The aim is to find which of 13 crystals of space group P-3m1 has an effective hole mass of 0.249 mₑ within 0.040 mₑ. Calculations with PBEsol in VASP treat the candidates one after the other. The following table collects the minimum direct gap of each candidate as obtained in earlier calculations.

\begin{tabular}{lr}
\hline
candidate & minimum direct gap (eV) \\
\hline
Hf2TiO6 & 2.000 \\
La2SO2 & 3.170 \\
Na2AlGaO4 & 1.477 \\
Mg2PbS3 & 1.801 \\
Ba3Ta2PbO9 & 2.459 \\
Ca2MgO3 & 4.334 \\
Zr2HfO6 & 3.691 \\
YbYAl2O6 & 3.968 \\
SrAg2Te2 & 0.811 \\
Sr2ZrSnS6 & 0.565 \\
ScAgSe2 & 0.962 \\
SrNb2Sn3O9 & 2.084 \\
KLiCu2Te2 & 0.840 \\
\hline
\end{tabular}

For crystals of space group P-3m1, a larger minimum direct gap mostly goes with a larger effective hole mass in earlier results. We use this trend to choose the next candidate. SrNb2Sn3O9 comes first, with a calculated effective hole mass of 0.649 mₑ. The result lies above the target, which points to KLiCu2Te2 with its smaller minimum direct gap of 0.840 eV. It yields 0.246 mₑ. This crystal is therefore the one we look for, and the search ends.